Question: which of 10 crystals that contain germanium reaches a longitudinal speed of sound of 7.1 km/s, to within 0.1 km/s? Candidates are run one after another with PBE in VASP.

The mean atomic mass is already known for every candidate and is listed below.

```
candidate	structure	mean atomic mass (u)
GeSe	rock salt	76
Zn3Si2GeN6	P31m	34
HfGeO4	P-42_1m	53
HfGeN2	P4/mmm	70
HfGeO4	Cmmm	53
MgGeO3	R-3	29
GeSn4C3	P-43m	73
Ru4Si3Ge	R3	70
SiGe	wurtzite	50
GeSnO4	Cmmm	43
```

In earlier results for crystals that contain germanium, the ones with a higher mean atomic mass have mostly had a lower longitudinal speed of sound. We use this to pick the next candidate.

Starting with GeSe, we get 4.6 km/s. Too low. We move to a lower mean atomic mass and try Zn3Si2GeN6 (34 u), which gives 7.3 km/s. That is too high, so next comes a crystal with a higher mean atomic mass: GeSnO4, at 43 u. It gives 7.1 km/s. That fits, so the search stops with this crystal.